This entry records the search for a crystal, among 14 crystals that contain titanium, with a formation energy of -1.187 eV/atom, within 0.080 eV/atom. The formation energy is calculated with OFR2 in VASP, one candidate at a time. Earlier calculations provide the mean nearest-neighbour distance for every candidate, as given in the following table.

```
candidate	structure	mean nearest-neighbour distance (Å)
Ti3TaAl2N2	P3m1	2.266
Zr2TiZn	P4/mmm	2.931
Hf2TiNbN2	Amm2	2.122
ZrHf2TiN2	Amm2	2.157
Zr2TiAl	P4/mmm	2.997
TiGeN2O	Cc	1.804
Ti2W	Cmcm	2.599
TiTa2W	Heusler	2.796
TiTe	WC type	2.774
TiAl3	Cu3Au type	2.788
Ba2TiNbO6	Fm-3m	2.176
HfTi2TaN4	Pmm2	2.155
Hf2TiMoN2	Amm2	2.090
Ti3PO2	P-3m1	2.203
```

Earlier results for crystals that contain titanium show that those with a larger mean nearest-neighbour distance mostly have a higher formation energy. This trend guides the choice of the next candidate. Calculated first, HfTi2TaN4 gives a formation energy of -1.740 eV/atom. With the value too low, Ti3TaAl2N2 is chosen next for its larger mean nearest-neighbour distance of 2.266 Å. The calculation returns -1.186 eV/atom. This crystal therefore meets the target of -1.187 eV/atom within the tolerance and is the one sought.